For 9 crystals of space group Pm-3m, the effective hole mass is computed one by one with PBE using CP2K 2026.2, until a value of 0.17 mₑ within 0.04 mₑ is found. The crystal structures were relaxed beforehand with PBEsol. In the following table, the band gap known from earlier calculations is shown for each candidate.

| candidate | band gap (eV) |
|---|---|
| Ca3GeSe4 | 0.8 |
| Sr4Se3S | 2.1 |
| Na4BrCl3 | 4.9 |
| Sr3GeSe4 | 1.0 |
| Na4Br3Cl | 4.4 |
| Ba3MgS4 | 0.7 |
| Sr4SeS3 | 2.3 |
| Sr3CaS4 | 2.3 |
| Ca3VO4 | 1.6 |

The choice is guided by earlier results for crystals of space group Pm-3m, in which the effective hole mass is mostly larger where the band gap is larger.

The search is begun with Ca3GeSe4, for which 0.09 mₑ is obtained.

Since the result is too low, a larger band gap is required. The candidate Ca3VO4 (1.6 eV) gives 3.41 mₑ.

The value exceeds the target. Next, Sr3GeSe4 is chosen for its smaller band gap (1.0 eV), and 0.15 mₑ is obtained.

This crystal is accordingly taken as the one that was looked for, and no further crystals are examined.